Screening crystals that contain carbon by shear modulus

This part looks for a crystal among 15 crystals that contain carbon whose shear modulus is 107.3 GPa, with a tolerance of 6.0 GPa. Candidates are calculated one after the other with PET-OMAD-S, using UPET. The formation energy of each candidate is already known from earlier calculations and is listed in the table below.

| candidate | formation energy (eV/atom) |
|---|---|
| TiNbC (R3m) | −0.637 |
| Si4Ge2SnC3 (Imm2) | 0.302 |
| Ta6AlGeC4 (P-6m2) | −0.609 |
| TaNbC2 (C2) | −0.663 |
| Ti4CN3 (P4/mmm) | −1.735 |
| Rh2W2C (R-3m) | −0.090 |
| TaW5CN5 (P3m1) | −0.159 |
| Ta2C (CdI2 type) | −0.649 |
| YMg2AsC (P4mm) | −0.485 |
| ZrHf2In3C6 (P2/m) | 0.366 |
| NbSi3C4 (P3m1) | −0.095 |
| ScRh6Te2C2 (Pm) | −0.143 |
| HfVWC3 (P3m1) | −0.475 |
| Ge4Sn2Pb3C (Imm2) | 0.473 |
| Zr3Ti3C2N4 (Pmm2) | −1.610 |

Among crystals that contain carbon, the shear modulus has mostly been found to decrease as the formation energy becomes higher in earlier results, so this helped decide which candidate to try next.

Starting with NbSi3C4, the shear modulus comes out as 64.2 GPa.

The result lies below the target, so Ta6AlGeC4 is tried next, as its formation energy is lower (−0.609 eV/atom). It gives 111.4 GPa.

This is within the tolerance of the target, so this crystal is the one that was looked for.